A survey of crystals of space group I-4m2 in search of a wanted maximum zone-centre phonon frequency without LO shift

Which of 12 crystals of space group I-4m2 has a maximum zone-centre phonon frequency without LO shift of 409.03 cm⁻¹, within 20.00 cm⁻¹? We answer this by calculating candidates one by one with PET-OMAD-S in UPET. Earlier calculations provide the mean nearest-neighbour distance of each candidate, and we list these values here.

| candidate | mean nearest-neighbour distance (Å) |
|---|---|
| Mg5TeSe4 | 2.60 |
| B3AsN2 | 1.69 |
| Al2GaAs3 | 2.46 |
| SiGe5 | 2.43 |
| Si2Ge | 2.38 |
| Zn2CdSe3 | 2.48 |
| In3SbP2 | 2.61 |
| TiWC | 2.05 |
| Al2InP2N | 2.20 |
| Cd5TeSe4 | 2.66 |
| Al3As2P | 2.42 |
| Ga2In3P5 | 2.44 |

Since earlier results for crystals of space group I-4m2 show that a larger mean nearest-neighbour distance mostly goes with a lower maximum zone-centre phonon frequency without LO shift, this trend serves as a guide in the search. The search opens with B3AsN2, whose maximum zone-centre phonon frequency without LO shift is 931.12 cm⁻¹. Being above the target, this points to a larger mean nearest-neighbour distance, so we try Al3As2P at 2.42 Å. It yields 419.20 cm⁻¹. The result agrees with 409.03 cm⁻¹ within the tolerance, so this is the crystal that was sought.